The question here is at which biaxial strain in the (0001) plane the band gap of TiSi2C3 (P3m1) reaches 0.76 eV, within 0.02 eV. We answer it with PBE calculations in GPAW. The geometries going into these calculations come from a prior relaxation with PBEsol. The settings available for a run are -4.5, -3, -1.5 and 0 %, and nothing in between.

The first run, at 0 %, gives 1.20 eV. With the first run at the end of the range already too high, every remaining candidate lies on one side. The workflow picks -3 % and obtains 0.94 eV.

A straight line through the last two runs reaches the target at about -5.1 %. The nearest available setting is -4.5 %, which gives 0.75 eV. This is within the tolerance of the target, so the search stops here.